Target: an ionisation energy of 5.22 eV within 0.06 eV, among 13 films that contain gallium. Each candidate is calculated in turn with PBEsol in VASP.

For each candidate, the mean nearest-neighbour distance from earlier calculations is as follows.

\begin{tabular}{lrrr}
\hline
candidate & crystal structure & film & mean nearest-neighbour distance (Å) \\
\hline
GaN(110) & zinc blende & 4.8 Å & 1.8720 \\
Ga3AsP2(110) & Cmc2\_1 & 7.6 Å & 2.3336 \\
AlGa2As2N(100) & Imm2 & 3.7 Å & 2.1328 \\
AlGa2As2P(010) & Cm & 5.9 Å & 2.3809 \\
GaIn2As2P(010) & Cm & 6.2 Å & 2.4552 \\
AlGaO3(11-20) & R3c & 4.9 Å & 1.8342 \\
Al2Ga3Sb2As3(11-20) & R3m & 4.1 Å & 2.4512 \\
GaInO3(10-10) & P6\_3/mmc & 11.5 Å & 1.9715 \\
GaIn3N4(010) & Cm & 8.6 Å & 2.0147 \\
Li3AlGa2O6(010) & C2/m & 4.3 Å & 1.8850 \\
Ga5SbAs4(11-20) & R3m & 8.1 Å & 2.4600 \\
GaInS3(10-10) & R32 & 3.7 Å & 2.3592 \\
Al3Ga2Sb2As3(11-20) & R3m & 6.2 Å & 2.5142 \\
\hline
\end{tabular}

For films that contain gallium, earlier results link a larger mean nearest-neighbour distance mostly to a lower ionisation energy. The search uses this to choose candidates.

The first candidate is AlGaO3(11-20), with an ionisation energy of 6.84 eV. The result is too high, so Al3Ga2Sb2As3(11-20) follows, with a larger mean nearest-neighbour distance of 2.5142 Å. It yields 5.05 eV. A straight line through the last two results puts the target at a mean nearest-neighbour distance of about 2.4496 Å. Of those left, Al2Ga3Sb2As3(11-20) comes nearest (2.4512 Å) and gives 5.22 eV. The result is within the tolerance, and this crystal is the one sought.